### Search among crystals that contain indium for a prescribed band gap

Target: a band gap of 3.00 eV within 0.10 eV, among 11 crystals that contain indium. Each candidate was calculated individually with r2SCAN using GPAW. Structural relaxation was carried out beforehand with PBE. Each candidate is listed below with its mean atomic mass, which was available before the search.

| candidate | mean atomic mass (u) |
|---|---|
| Cs2NaInCl6 (Fm-3m) | 61.6 |
| Cs2NaInF6 (Fm-3m) | 51.8 |
| KInIr (half-Heusler) | 115.4 |
| GaInAsP (I2_12_12_1) | 72.6 |
| CsRbInAgCl6 (F-43m) | 65.4 |
| AlGa2InO6 (R3) | 37.7 |
| Al2InAs3 (Cmc2_1) | 65.6 |
| AlIn2SbAs2 (P3m1) | 88.0 |
| In2CdTe4 (I-4) | 121.8 |
| In2PCl (Pmn2_1) | 74.0 |
| NaInCuS3 (Imm2) | 49.6 |

For crystals that contain indium, earlier results indicate that the band gap tends to be smaller when the mean atomic mass is higher. This was used to select the next candidate. First, NaInCuS3 was calculated. The result is 0.00 eV. To raise the result, a candidate with a lower mean atomic mass was selected: AlGa2InO6, with 37.7 u. It gives 3.06 eV. With this result within the tolerance, the search is complete. It required two runs.